It is to be found which of 12 films that contain aluminium reaches an electron affinity of 1.691 eV to within 0.100 eV. For this, PBEsol calculations in GPAW are run on one candidate at a time. Earlier calculations provide the band gap of every candidate, as shown below.

```
candidate         crystal structure                    film  band gap (eV)
Al2GaIn2As5(010)                 Cm                   6.2 Å          0.321
Al2O3(0001)                    R-3c                  10.9 Å          4.856
ScAlO3(100)                    C2/m                   6.2 Å          4.476
Al7As5P2(110)                     –  14 Å, P at the surface          0.717
AlGaInP3(11-20)                P3m1                   4.0 Å          1.975
AlBBiAs(11-20)                  R3m                   7.9 Å          0.425
Al3As2P(100)                  I-4m2                   7.9 Å          1.076
BaAl2Te4(100)                  I422                   8.5 Å          2.048
AlGaInAs3(110)               C222_1                  11.0 Å          0.358
Al2BiAs(11-20)                  R3m                   8.5 Å          0.631
AlGa2As3(100)                  Imm2                  10.1 Å          0.695
AlInSbP(11-20)                  R3m                  10.7 Å          0.705
```

In choosing candidates, use is made of earlier results for films that contain aluminium, in which a smaller electron affinity was mostly found where the band gap was larger. A first calculation was made for Al2BiAs(11-20), giving 4.106 eV. Since the result was too high, ScAlO3(100) was chosen next for its larger band gap of 4.476 eV. A value of 2.150 eV was obtained. The last result lies above the target, which points to a crystal with a larger band gap. Al2O3(0001), at 4.856 eV, produces 1.705 eV. The target of 1.691 eV is met by this crystal, so the search is ended here.